The search covers 13 films that contain magnesium. Ionisation energy is calculated successively with HSE06@PBE in GPAW until a value within 0.09 eV of 5.77 eV is found. Structure relaxation was carried out with r2SCAN prior to the calculations reported here. Earlier calculations give the following band gap for each candidate.

| candidate | crystal structure | film | band gap (eV) |
|---|---|---|---|
| MgS2(11-20) | R-3m | 7.9 Å | 2.2 |
| MgCdS2(11-20) | R-3m | 15.2 Å | 1.8 |
| MgSe(110) | zinc blende | 10.5 Å | 3.6 |
| MgCd2Te2Se(11-20) | P3m1 | 4.5 Å | 3.0 |
| Ba2MgSO6(110) | Fm-3m | 8.2 Å | 2.9 |
| MgPbS2(010) | Pmmn | 14.2 Å | 1.9 |
| MgBeHgS3(11-20) | P3m1 | 7.7 Å | 2.9 |
| MgHgSe2(11-20) | R3m | 10.7 Å | 1.9 |
| MgSiO3(001) | C2/c | 4.9 Å | 5.1 |
| Mg3P2(111) | Pn-3m | 6.9 Å | 2.1 |
| MgF2(101) | rutile | 7.7 Å | 8.3 |
| MgHg2Te3(100) | I-4m2 | 9.2 Å | 1.7 |
| MgZn2Te3(100) | Imm2 | 4.4 Å | 3.4 |

The choice of the next candidate follows a trend seen in earlier results for films that contain magnesium: a larger band gap mostly comes with a higher ionisation energy. The first candidate is MgSe(110). Its ionisation energy is 6.77 eV. Above target. A candidate with a smaller band gap is taken: MgS2(11-20), band gap = 2.2 eV, giving 5.86 eV. Search complete: this crystal meets 5.77 eV.